From 14 crystals that contain silicon, a crystal with a transverse speed of sound of 4.308 km/s, within 0.090 km/s, was sought. Each candidate was calculated individually with PET-OMat-S in UPET. For each candidate, the volume per atom was already available from earlier calculations and is listed here.

```
candidate,structure,volume per atom (Å³)
TaNbSiC,R3m,14.3
Li18Si3Pb5,P3m1,18.2
TaVSi4,P6_222,13.8
WMoSi2C4,P3m1,11.7
CoNiPtSi6,Imm2,14.0
CoNiSiGe,Pm,12.7
AlFe2Si,Heusler,11.0
NiPdSiGe,P2_1/m,14.4
Si4Ge5Sn2C,P3m1,22.3
Hf2SiGeO8,I-4m2,11.4
Ba3SrSi8,R32,25.3
YZnSi,P-62m,19.3
Ti3Si3N8,R3,11.3
HfTi2MoSi4,Pm,15.2
```

Candidates were selected using the trend found earlier for crystals that contain silicon: a larger volume per atom mostly came with a lower transverse speed of sound. Starting with TaNbSiC, we obtained 2.062 km/s. Since the value fell short of the target, the next candidate had a smaller volume per atom. This was AlFe2Si (11.0 Å³), which gave 4.246 km/s. This crystal met the requirement, and the search ended after two runs.